## Search over strain along [100] under uniaxial stress for the minimum direct gap of OsP2 (Pnnm)

Goal: find the strain along [100] under uniaxial stress at which the minimum direct gap of OsP2 (Pnnm) reaches 1.327 eV, within 0.020 eV. Calculated with G0W0@PBE in VASP. Relaxation was done separately, with PBEsol. Settings are limited to -2, -1, 0, +1 and +2 %. Other values cannot be run.

Started at 0 %. Result: 1.126 eV. Value too low so far. Direction unknown, so tried -1 %. Got 1.090 eV. Wrong way. Tried the other side, at +1 %: 1.267 eV. From a straight line through the last two results: about +1.7 %. Nearest setting, +2 %, gives 1.339 eV. The result is within the tolerance. The search is finished after four runs.